At which strain along [001] under uniaxial stress does the uniaxial stress of Ta2NbVO10 (Pm) come to -2.85 GPa, within 0.30 GPa? Calculations with SevenNet-l3i5, run in SevenNet 0.13.0, are used to find out. Results can only be obtained for -1.5, -0.75, +0.75 and +1.5 %.

Starting at +0.75 %, the result is 1.40 GPa. At this stage the result is too high. It is known that more stretching needs more tensile stress, so the search moved to -1.5 %, which gave -2.87 GPa. This lies within the tolerance, so the search ends here. By interpolation, a value of exactly -2.85 GPa corresponds to about -1.489 %.